Target formation energy in crystals of space group P4mm: a candidate search

For 8 crystals of space group P4mm, the aim is to find one with a formation energy of -0.3745 eV/atom (tolerance 0.0100 eV/atom). The formation energy was obtained one candidate at a time, using optB88-vdW in CP2K. For each candidate, volume per atom is already known from earlier calculations and is listed here:

\begin{tabular}{lr}
\hline
candidate & volume per atom (Å³) \\
\hline
CsKHCl & 33.025 \\
YHfCu2Si4 & 16.866 \\
ZnGeS2 & 21.803 \\
Cd4TeSeS2 & 25.273 \\
YTaCu2Si4 & 16.206 \\
YVCu2Si4 & 15.561 \\
YNbCu2Si4 & 16.264 \\
IrRuSiGe & 14.148 \\
\hline
\end{tabular}

Previous results on crystals of space group P4mm were used as a guide. For these, a larger volume per atom has mostly been accompanied by a lower formation energy.

A first calculation for CsKHCl yields -1.1322 eV/atom. Too low a value is obtained, so the search moves to a smaller volume per atom. YHfCu2Si4, at 16.866 Å³, gives -0.3750 eV/atom. This crystal meets the tolerance and is the one that was looked for.